### Searching among films that contain oxygen for a chosen ionisation energy

The question is which of 14 films that contain oxygen has an ionisation energy of 7.686 eV, to within 0.100 eV. Candidates are calculated one after the other with PBEsol in the unnamed code.

For each candidate, earlier calculations provide the mean nearest-neighbour distance. They are summarised below.

```
candidate       crystal structure    film  mean nearest-neighbour distance (Å)
InBiO3(11-20)                 R3c   8.8 Å                               2.1251
SnO2(0001)                 P3_121   8.3 Å                               1.9550
LaZnPO(100)                P4/nmm  10.0 Å                               2.3345
ZnGeO3(10-11)                 R-3  12.4 Å                               1.8511
Pb3O4(100)                   Pbam  10.2 Å                               2.2232
GeO2(10-11)                P3_121  13.8 Å                               1.7239
LuCrO3(100)                  Pnma   8.2 Å                               1.9616
MgO(10-10)               P6_3/mmc  15.1 Å                               2.0000
Sc2O3(100)                   C2/m  22.5 Å                               2.0289
ThHfSi2O8(100)              I-4m2   6.9 Å                               1.7321
LiInO2(100)              I4_1/amd   6.5 Å                               2.1172
MgZn3O4(010)                   Cm   4.9 Å                               1.8938
Ca2Ge3O8(110)                C2/m  10.3 Å                               1.8913
SrHfO3(100)                  Pnma   8.7 Å                               2.0994
```

Earlier work on films that contain oxygen links the mean nearest-neighbour distance to the ionisation energy inversely. Where the mean nearest-neighbour distance is larger, the ionisation energy mostly falls. This guides the selection.

The calculation begins with LuCrO3(100) and yields 4.014 eV.

Too low a value calls for a smaller mean nearest-neighbour distance. The candidate GeO2(10-11), with 1.7239 Å, is calculated next and gives 7.658 eV.

This crystal is therefore the one sought, and the search ends.